### Finding the pressure that gives MgCl2 (R-3m) a chosen lattice parameter c

At what pressure is the lattice parameter c of MgCl2 (R-3m) equal to 16.922 Å, within 0.050 Å? MACE-MPA-0+D3(BJ) calculations in MACE give the answer. The available settings are 0, 1, 2 and 4 GPa, and no others can be run.

Starting at 0 GPa gives 17.277 Å.

1 GPa comes next, because pressure usually shortens the lattice parameters and the value so far is too high. It gives 16.923 Å. This is within the tolerance of the target, so the search ends.